**Finding the share of S replaced by Se that gives NbWTe2S2 (P3m1) a chosen lattice parameter c**

This search looks for the share of S replaced by Se at which the lattice parameter c of NbWTe2S2 (P3m1) equals 13.378 Å, to within 0.020 Å. All runs are done with rVV10 in the unnamed plane-wave code. The available settings are 0, 25, 50, 75 and 100 %, and no others can be run.

Starting at 75 %, the calculation gives 13.591 Å. This is above the target, and one run cannot tell which way to move. A second run at 50 % gives 13.521 Å.

That step went the right way, though not far enough. A run at 0 %, further in the same direction, gives 13.334 Å. The results at 0 % and 50 % bracket the target. The next run is at 25 %, in between, and gives 13.426 Å. No available setting meets the target. The neighbouring settings 0 % and 25 % give results on either side of 13.378 Å, but both miss the tolerance. Closest is 0 %, at 13.334 Å. Linear interpolation puts the target at about 12 %.